## Adjusting biaxial strain in the (001) plane to reach a specified volume per atom in Hf2Sn2SeS7 (Cm)

The aim is to find the biaxial strain in the (001) plane at which Hf2Sn2SeS7 (Cm) has a volume per atom of 23.08 Å³, within 0.07 Å³. Each run is a PBEsol calculation in VASP 6.6.1. Only the settings -2, -1, 0, +1 and +2 % are available for runs.

A first calculation at −2 % yields 22.37 Å³. The search moves to −1 %, because the value is too low and stretching a crystal usually gives it more volume. At −1 % the result is 22.73 Å³. A straight line through the last two runs reaches the target at about 0.0 %. The nearest available setting is 0 %, which gives 23.10 Å³. This is within the tolerance, and the search ends after three runs.